# GaIn4CuS8 (F-43m): density as controlled by biaxial strain in the (111) plane

Using PBE in VASP 6.6.1, the biaxial strain in the (111) plane was adjusted from run to run to bring the density of GaIn4CuS8 (F-43m) to 4.54 g/cm³, within 0.01 g/cm³. The available settings are limited to -2, -1, 0, +1 and +2 %.

The search begins at 0 %, which yields 4.60 g/cm³.

The value so far is too high. Since stretching a crystal usually lowers its density, the next run used +1 %, which gave 4.54 g/cm³.

The value is accepted, being within the tolerance, and the search ends.